Screening crystals of space group Immm that contain oxygen by shear modulus

The aim is to find, among 13 crystals of space group Immm that contain oxygen, one with a shear modulus of 73 GPa, give or take 3 GPa. Candidates are calculated one by one with SevenNet-l3i5 in SevenNet. Earlier calculations already give the volume per atom of each candidate:

\begin{tabular}{lr}
\hline
candidate & volume per atom (Å³) \\
\hline
Mg4ZnO5 & 9.754 \\
TiSiSn2O8 & 10.931 \\
Hf3WO8 & 12.703 \\
HfSi3O8 & 9.213 \\
HfTa3O8 & 12.235 \\
RuSi3O8 & 8.849 \\
WSi3O8 & 9.187 \\
HfGeSn2O8 & 11.974 \\
SiGeSn2O8 & 10.650 \\
Ti2NbWO8 & 11.604 \\
HfSiSn2O8 & 11.501 \\
Ta3CrO8 & 12.058 \\
Zr3HfO8 & 13.180 \\
\hline
\end{tabular}

Previous results for crystals of space group Immm that contain oxygen point to a simple pattern. Where the volume per atom is larger, the shear modulus is mostly lower, and the search follows that.

We start with SiGeSn2O8. Its shear modulus comes out at 111 GPa.

Above target. Next is Hf3WO8, chosen for its larger volume per atom (12.703 Å³), and it gives 67 GPa.

A straight line through the last two results puts the target at a volume per atom of about 12.423 Å³. Of the crystals left, HfTa3O8 comes nearest, at 12.235 Å³, and gives 70 GPa.

That is a match, which ends the search after three runs.